## Search over biaxial strain in the (111) plane for a target band gap of CdS (zinc blende)

The question addressed was at what biaxial strain in the (111) plane the band gap of CdS (zinc blende) would be 1.457 eV, with a tolerance of 0.010 eV. It was answered by a series of r2SCAN calculations in VASP. Only the settings 0, +1, +2 and +3 % were accessible to the calculations.

At 0 %, the initial calculation yielded 1.532 eV.

Because the opening run sat at an extreme of the range and its result exceeded the target, the search continued from the one side left open. Setting +1 % was tried next and yielded 1.456 eV. This value satisfied the tolerance set for the target, and the search finished after two runs in total.